This record asks which of 13 crystals that contain phosphorus has a band gap of 2.6 eV, to within 0.1 eV. The band gap is calculated for one candidate at a time with r2SCAN in GPAW 26.7.0. Before these calculations, all geometries had been optimised using PBEsol. The mean atomic mass of each candidate is already known and is listed below.

| candidate | mean atomic mass (u) |
|---|---|
| Cd2GeSnP4 (I-4) | 67.5 |
| Ca2ZnP2 (I4/mmm) | 41.5 |
| Ga4Sb3P (Cm) | 84.4 |
| GaP (NiAs type) | 50.3 |
| AlGa2As2P (Imm2) | 57.9 |
| Li5PO (F-43m) | 11.7 |
| Al6Sb2As3P (Cm) | 55.1 |
| YPS4 (I-4) | 41.4 |
| TaNbAsP (Imm2) | 94.9 |
| Al5As4P (Imm2) | 46.6 |
| SiP2O7 (P2_1/c) | 20.2 |
| ScCu2PS2 (I4/mmm) | 44.5 |
| Al2In2AsP3 (Amm2) | 56.4 |

The choice was guided by earlier results for crystals that contain phosphorus: where the mean atomic mass is higher, the band gap is mostly smaller.

First candidate: SiP2O7, 6.3 eV.

Too high. Moving to a higher mean atomic mass, the search takes Cd2GeSnP4, at 67.5 u, which returns 1.1 eV.

Taking the last two results as points on a straight line places the target at a mean atomic mass near 53.9 u. With 55.1 u, Al6Sb2As3P is the nearest remaining candidate. It gives 1.4 eV.

The value is below the target, so YPS4 is chosen for its lower mean atomic mass of 41.4 u. Its result is 1.8 eV.

The search ended without a match. On the results gathered and the rule that guided the search, the wanted crystal should have a mean atomic mass between 20.2 u and 41.4 u, but none of the untried candidates falls in that range. The closest result was that of YPS4, at 1.8 eV.